The target was a Fermi velocity of 5.08 ×10⁵ m/s, within 0.01 ×10⁵ m/s, for LaH2 (fluorite), to be reached by choosing the biaxial strain in the (001) plane. The calculations were done with PBEsol in the unnamed code. No runs were possible at settings other than 0, +1, +2 and +3 %.

The starting point was +2 %, where the value came out as 4.99 ×10⁵ m/s.

Since the result was too low and a single run did not show the direction, 0 % was tried next. The value there was 5.07 ×10⁵ m/s. The run at 0 % gave 5.07 ×10⁵ m/s, close enough to 5.08 ×10⁵ m/s, so no further runs were made. The search took two runs.